# The biaxial strain in the (100) plane at which KLaSi4 (Pmmm) attains a prescribed mean nearest-neighbour distance

The aim is to find the biaxial strain in the (100) plane at which the mean nearest-neighbour distance of KLaSi4 (Pmmm) reaches 2.673 Å within 0.001 Å. Each run uses MACE-MPA-0 in MACE. Only the settings 0, +1, +2 and +3 % are available for calculation.

A first calculation at +3 % gives 2.684 Å. The last result was too high. The relevant physical fact is that stretching a crystal usually moves its atoms apart. Accordingly, +2 % was chosen next. This run gave 2.682 Å. The last step went the right way but not far enough. The next run, further on at +1 %, gives 2.677 Å. The last two runs, joined by a straight line, point to about +0.2 %. The closest available setting, 0 %, gives 2.674 Å. This is within the tolerance. The search is complete.